This section seeks, among 8 films with (010) faces, a crystal whose ionisation energy equals 6.2 eV to within 0.1 eV, with each candidate calculated in turn using HSEsol as implemented in the unnamed code. Structural relaxation had been performed earlier with PBEsol, and the resulting crystal structures were used as they were.

Earlier calculations have already provided the band gap for every candidate, and these values are collected below.

```
candidate           crystal structure    film  band gap (eV)
BaSrZn2S2O2(010)                 Amm2   3.9 Å           3.87
GaIn2Sb2As(010)                  Imm2  13.3 Å           0.55
VTlO3(010)                       Pbcm  21.9 Å           3.84
NbAlO4(010)                      Pnc2   4.6 Å           5.54
Na2Ag3Cl5(010)                   C2/m   7.9 Å           3.37
YScN2(010)                       C2/m   8.3 Å           1.16
NaLi2Sc3N3Cl3(010)                 Cm  15.0 Å           3.85
HfTiO4(010)                        Pc  14.8 Å           4.58
```

The choice of candidates is guided by earlier results for films with (010) faces, in which the ionisation energy is mostly higher where the band gap is larger.

1. The search begins with VTlO3(010), whose ionisation energy comes out as 7.8 eV.
2. Because the value exceeds the target, Na2Ag3Cl5(010) is tried next, since its band gap of 3.37 eV is smaller. It returns 6.2 eV.

This crystal thus meets the target of 6.2 eV, which concludes the search.